The question is which of 17 crystals of space group R3m has a basal-plane product of resistivity and mean free path of 6.73 ×10⁻¹⁶ Ω m², within 0.60 ×10⁻¹⁶ Ω m². The basal-plane product of resistivity and mean free path is calculated for one candidate at a time with r2SCAN in VASP. The volume per atom of each candidate, known from earlier calculations, is listed in the table below.

```
candidate	volume per atom (Å³)
VWCO	10.322
Hf2CN	15.091
TaSiC2	12.284
Hf2PC	19.311
MoSiC2	11.620
VWCS	12.321
NbSiC2	12.293
VWPC	12.110
TiMoC	12.729
TiTaC	13.559
WSiC2	11.639
TaWMoC2	12.048
In2SbN	24.123
AlInSbN	21.651
TiNbC	13.683
WGeC2	12.550
VWCN	9.809
```

For crystals of space group R3m, earlier results indicate that the basal-plane product of resistivity and mean free path is mostly larger when the volume per atom is larger. This trend was applied when selecting candidates.

The search is started with MoSiC2. Its basal-plane product of resistivity and mean free path is found to be 15.34 ×10⁻¹⁶ Ω m². With the result above the target, VWCN is calculated next, as its volume per atom of 9.809 Å³ is smaller. This yields 6.96 ×10⁻¹⁶ Ω m². The search is complete at this point. The crystal sought is this one, found after two runs.